The question was which of 12 crystals of four elements had a minimum direct gap of 3.12 eV, within 0.20 eV. We calculated the minimum direct gap one candidate at a time, with HSE06@PBE in GPAW 26.7.0. The geometries came from an earlier relaxation with r2SCAN. For each candidate, the mean atomic mass was known in advance. The table gives it.

```
candidate            mean atomic mass (u)
Na2AgSbBr6 (Fm-3m)                   75.5
ZnAl4CdSe8 (C2)                      65.5
LaYAl2O6 (P4/mmm)                    37.8
Mg2Cd3Sn3O8 (C2)                     54.4
K4ZnAsP (R3m)                        46.8
NaLaSn2O6 (I-42m)                    49.5
Si2GePbO8 (P3m1)                     38.7
CsZnAs3O6 (R3)                       47.2
ZrSi2GeO8 (I-42m)                    29.0
SrCaZr2O6 (P4/mmm)                   40.6
Cs2Sn2Br3Cl3 (Pmm2)                  84.9
Al4Ga2Sb5As (Cm)                     77.6
```

We relied on a trend seen in crystals of four elements. Where the mean atomic mass was higher, the minimum direct gap was mostly smaller. The next candidate was picked on that basis.

1. First came ZrSi2GeO8. Its minimum direct gap was 5.58 eV.
2. This was too high. We picked Mg2Cd3Sn3O8, with a higher mean atomic mass of 54.4 u. The result was 1.80 eV.
3. We drew a straight line through the last two results. It reached the target at a mean atomic mass of about 45.5 u. The closest remaining candidate was K4ZnAsP (46.8 u). It gave 1.53 eV.
4. This time the rule of thumb failed. K4ZnAsP was further from the target. So mean atomic mass was not all that counted, and we continued. With the result below the target, I go to a lower mean atomic mass and calculate Si2GePbO8 (38.7 u). It gives 3.22 eV.

That result lay within the tolerance. This was the crystal looked for, found after four runs.